Using SIESTA 5.4.2 with LDA, I determine which of 10 films that contain nitrogen has an ionisation energy of 5.417 eV, to within 0.060 eV, by calculating one candidate after another. Before these calculations, I had relaxed the crystal structures with PBEsol.

From earlier calculations I already have the band gap for every candidate:

```
candidate       crystal structure    film  band gap (eV)
AlBPN(010)                     Cm   7.7 Å            0.3
AlBN2(010)                     Cm   4.1 Å            1.2
Ga3AsN2(100)                 Imm2   6.9 Å            1.3
NaPN2(110)                  I-42d   8.8 Å            2.9
Sc3In2N5(100)                C2/m   9.3 Å            0.3
Ga3AlN4(010)                   Cm   4.7 Å            1.5
Ge2N2O(010)                Cmc2_1  11.6 Å            1.7
Si2GeN4(010)               P2_1/m   7.4 Å            1.0
Al5GaN6(10-10)               P31m   4.7 Å            2.0
MgGeN2(100)                Pna2_1  13.7 Å            1.4
```

Among films that contain nitrogen, a larger band gap has mostly gone with a higher ionisation energy in earlier results. I let this guide my choice.

I start with Ga3AlN4(010). Its ionisation energy comes out as 5.767 eV.

Too high. The next candidate has a smaller band gap: Ga3AsN2(100) (1.3 eV). The result is 5.431 eV.

That matches the target of 5.417 eV within the tolerance, and I stop after two runs.